The study searches 11 crystals that contain yttrium for one with a band gap of 4.48 eV, within 0.20 eV. We compute the band gap for one candidate after another, using HSE06 in the unnamed plane-wave code. The structures come from a prior relaxation with r2SCAN.

The following table lists the mean atomic mass, known beforehand for every candidate.

\begin{tabular}{lrr}
\hline
candidate & structure & mean atomic mass (u) \\
\hline
YSc2In2N5 & Imm2 & 48 \\
Y4PIO4 & C2/m & 58 \\
YScSb & P4/nmm & 85 \\
LiYS2 & I-42d & 40 \\
CsYO2 & P6\_3/mmc & 63 \\
YIn3O6 & R3 & 53 \\
Y6Al2N & Fm-3m & 67 \\
YVO4 & I4\_1/a & 34 \\
Y3NbO7 & Pnma & 43 \\
Y5AuTe4 & I4/m & 115 \\
Y3ZrN4 & Cmmm & 52 \\
\hline
\end{tabular}

Earlier results for crystals that contain yttrium show that those with a higher mean atomic mass mostly have a smaller band gap. This guides the choice of candidates. We begin with YSc2In2N5, which gives 2.04 eV. The result falls short of the target. We therefore pick YVO4, whose mean atomic mass is lower at 34 u, and obtain 4.40 eV. It is the crystal the search is after, so no further candidate is checked.